**Which of the crystals of 5 elements has the wanted band gap**

Task: among 10 crystals of 5 elements, identify one whose band gap is 2.25 eV to within 0.10 eV. The band gap is obtained with PBE+rVV10L calculations in VASP, one crystal at a time. All structures were first relaxed using PBE.

The candidates are listed below with their mean atomic mass, which is known beforehand.

```
candidate	structure	mean atomic mass (u)
Ba2SrZrTi2O9	Cmmm	46.2
TaV2WCN3	P3m1	65.1
NaGaInCuO4	P3m1	41.9
Ba4ZrHfTi2O12	Amm2	55.3
NaLaZrHfO6	I-4	52.8
Ag2As2Te2SeS3	Cm	79.6
Au2As2TeSe2S3	Cm	92.6
NaLi3Nb2Sb2O12	R3	33.3
Cu2As2TeSe2S3	Cm	65.9
Na3LiNb2Sb2O12	R3	34.9
```

We are guided by earlier results for crystals of 5 elements: where the mean atomic mass is higher, the band gap is mostly smaller.

First, Ag2As2Te2SeS3: 0.00 eV.

The value is too low. Moving to a lower mean atomic mass, NaLaZrHfO6 (52.8 u) gives 3.79 eV.

A straight line through the last two results puts the target at a mean atomic mass of about 63.7 u. Of those left, TaV2WCN3 is nearest (65.1 u) and gives 0.00 eV.

Linearly, the target corresponds to a mean atomic mass of about 57.8 u. Among the remaining crystals, Ba4ZrHfTi2O12, with 55.3 u, is nearest. It gives 2.36 eV.

Result: no crystal found. On the evidence so far and the rule behind the search, the mean atomic mass of the crystal sought is expected to lie between 55.3 u and 65.1 u. The remaining candidates all fall outside this range. For reference, the closest value was 2.36 eV, obtained for Ba4ZrHfTi2O12.